# Selection from crystals of space group P4mm that contain oxygen by minimum direct gap

Calculations with MS2 in VASP 6.6.1 are performed on one candidate at a time to find which of 8 crystals of space group P4mm that contain oxygen has a minimum direct gap of 2.736 eV, within 0.040 eV. Earlier calculations provide the formation energy for each candidate, as summarized below.

| candidate | formation energy (eV/atom) |
|---|---|
| PbTiO3 | −2.484 |
| MgTiO3 | −2.873 |
| MgZrO3 | −2.952 |
| BaZr2PbO6 | −3.055 |
| MgHfO3 | −3.012 |
| SnPbO3 | −1.598 |
| HfPbO3 | −2.705 |
| KNbO3 | −2.552 |

Earlier results indicate that, within crystals of space group P4mm that contain oxygen, the minimum direct gap mostly falls as the formation energy rises: those with a higher formation energy have a smaller minimum direct gap. The search was directed on this basis.

The first crystal examined is MgZrO3, and its minimum direct gap is 2.954 eV. This result is too high, so a crystal with a higher formation energy is taken next: HfPbO3, with a formation energy of −2.705 eV/atom. It gives 2.711 eV. This crystal meets the target within the tolerance and is thus the one being looked for.